Which of 9 crystals that contain fluorine has a refractive index of 1.37, within 0.04? The candidates are calculated one by one with PBE+D3(BJ) in Quantum ESPRESSO.

The minimum direct gap of each candidate is known from earlier calculations and is listed below.

```
candidate	structure	minimum direct gap (eV)
AlF3	ReO3 type	8.5
AlOF	Pmmn	5.5
CdF2	fluorite	3.5
CsF	rock salt	5.8
CaF2	fluorite	7.5
Na2MgF4	I4/mmm	6.0
BiF5	I4/m	2.2
BiTeF	P6_3mc	1.4
LiAsNF	R3m	2.4
```

Within crystals that contain fluorine, earlier results show a lower refractive index mostly accompanying a larger minimum direct gap, which guides the selection.

1. For BiTeF, the first candidate, the calculated refractive index is 3.12.
2. The result lies above the target. Moving to a larger minimum direct gap, the next candidate is AlF3, at 8.5 eV, and it gives 1.38.

Having reached the target after two runs, the search ends with this crystal.